## Finding the biaxial strain in the (001) plane that gives Al3In2As4P (Imm2) a chosen band gap

To find the biaxial strain in the (001) plane at which Al3In2As4P (Imm2) has a band gap of 2.02 eV within 0.01 eV, runs at several settings are calculated with DSH in VASP. Structural relaxation was done beforehand with PBEsol, a different method from that of the calculations themselves. Calculations are available only at 0, +1, +2 and +3 %.

At 0 %, the first calculation gives 2.07 eV.

At the first setting, which lies at the edge of the range, the value was too high. The search continues on the only side left, with +1 %, and the result is 2.02 eV.

The target is reached within the tolerance, and the search finishes here.